## Finding the share of Ag replaced by Na that gives TaAg2SbO6 (R-3) a chosen volume per atom

The question was at which share of Ag replaced by Na the volume per atom of TaAg2SbO6 (R-3) reached 12.12 Å³, within 0.01 Å³. We answered it with PBE calculations in VASP 6.6.1. We could run the calculations at 0, 25, 50, 75 and 100 % and at no other settings.

The search began at 25 %, which gave 12.26 Å³.

The value lay above the target. One run could not tell us which way to move. At 50 %, we got 12.20 Å³.

We drew a straight line through the last two results. It hit the target near 83 %. We ran the closest setting, 75 %, and got 12.12 Å³.

This was within the tolerance. The search stopped.